Find the biaxial strain in the (001) plane for which the mean nearest-neighbour distance of SrHF (half-Heusler) is 2.555 Å, to within 0.002 Å. The mean nearest-neighbour distance comes from PBE calculations in CP2K. The available settings are -1.5, -0.75, 0, +0.75 and +1.5 %. There are no runs at any other setting.

The first calculation, at 0 %, yields 2.543 Å. We know that stretching a crystal usually moves its atoms apart. With the current value too low, that points to +1.5 %, and the run there gives 2.561 Å. A straight line through the last two runs reaches the target at about +1.00 %. The nearest available setting is +0.75 %, which gives 2.552 Å. So the target of 2.555 Å is bracketed by the neighbours +0.75 % and +1.5 %, yet both fall outside the tolerance. That ends the search with no setting found. +0.75 % is closest, giving 2.552 Å. On a straight line between the two, the target would sit at about +1.00 %.